Target: a volume per atom of 9.957 Å³ for SnSiO4 (Cmmm), within 0.020 Å³. Variable: pressure. Method: MACE-MPA-0+D3(BJ) in MACE. The settings at which a run can be performed are 0, 2, 4 and 8 GPa, and no intermediate values are available.

The first run, at 4 GPa, gives 9.890 Å³.

0 GPa is chosen next because the value so far is too low and pressure lowers the volume per atom. It gives 10.053 Å³.

A straight line through the last two runs reaches the target at about 2.4 GPa. The nearest available setting is 2 GPa, which gives 9.970 Å³.

With this result inside the tolerance of the target, the search is complete.